Candidates: 13 crystals of space group Fm-3m that contain oxygen. Wanted: a lattice parameter a of 8.48 Å, allowing 0.03 Å. Each is calculated in turn with r2SCAN in VASP.

The table gives the mean atomic mass of every candidate, already known before the search.

\begin{tabular}{lr}
\hline
candidate & mean atomic mass (u) \\
\hline
Sr2TiCrO6 & 37.11 \\
Ba2SnPbO6 & 69.66 \\
BaCaSn2O6 & 51.08 \\
Sr2LaHfO6 & 58.86 \\
V2CdO6 & 34.48 \\
SrCaZr2O6 & 40.61 \\
K2TaNbO6 & 44.80 \\
Sr2MnWO6 & 51.00 \\
Na2TaNbO6 & 41.58 \\
Li2TaNbO6 & 38.37 \\
Sr2RuSnO6 & 49.10 \\
TiTaSn2O6 & 56.22 \\
Ca2TaBiO6 & 56.61 \\
\hline
\end{tabular}

In earlier results for crystals of space group Fm-3m that contain oxygen, a larger lattice parameter a was mostly found together with a higher mean atomic mass. This steers the choice.

Started with Sr2MnWO6. Its lattice parameter a comes out at 8.05 Å.

Result below target. Next candidate Sr2LaHfO6, whose mean atomic mass of 58.86 u is higher. It gives 8.66 Å.

Linear estimate from the last two results: target near a mean atomic mass of 56.54 u. Closest remaining candidate is Ca2TaBiO6 (56.61 u). Result: 8.46 Å.

This crystal meets the target of 8.48 Å. Search ended after three runs.